# Finding the pressure that gives ZnCdW2O8 (P2) its wanted density

The task: find the pressure that gives ZnCdW2O8 (P2) a density of 7.94 g/cm³, within 0.05 g/cm³. We use PBEsol in SIESTA. Only the settings 0, 5, 10 and 20 GPa are available for a run, and the search stays within them.

A first run at 5 GPa returns 8.17 g/cm³. At this point the value is too high. The next run uses 0 GPa, because pressure raises the density, and it gives 7.91 g/cm³. The search ends here, since the result matches 7.94 g/cm³ within the tolerance. If we interpolate between the runs, we expect exactly 7.94 g/cm³ at about 0.58 GPa.